# YSc2InN4 (P2/m): choosing the biaxial strain in the (001) plane to obtain a given band gap

To find the biaxial strain in the (001) plane that brings the band gap of YSc2InN4 (P2/m) to 1.818 eV within 0.006 eV, a series of HSE06 calculations was run in VASP. Before these calculations, the structures were relaxed using r2SCAN. Calculations are, however, available only at 0, +1.2, +2.4 and +3.6 %, so the answer must be drawn from these settings alone.

The first run, at 0 %, gives 1.873 eV.

At the extreme setting tried first, the value came out too high. This leaves only the settings on one side of it, and of these +2.4 % is the next to be tried, yielding 1.814 eV.

The target of 1.818 eV is thereby met to within the tolerance, and the search stops here.